Using HSE06@PBE in GPAW, runs at several settings of biaxial strain in the (100) plane are made until the band gap of Ba2TaGaO6 (P4/mmm) lies within 0.01 eV of 3.07 eV. All structures come from an earlier relaxation with PBEsol, a different method. At settings other than -1.2, 0, +1.2 and +2.4 %, no runs are possible.

To begin, 0 % is tried, giving 3.12 eV. That is too high, and one run alone does not show which way to go, so a second run is made at -1.2 %. It gives 3.07 eV. The search therefore ends here, after two runs, with a result close enough to 3.07 eV.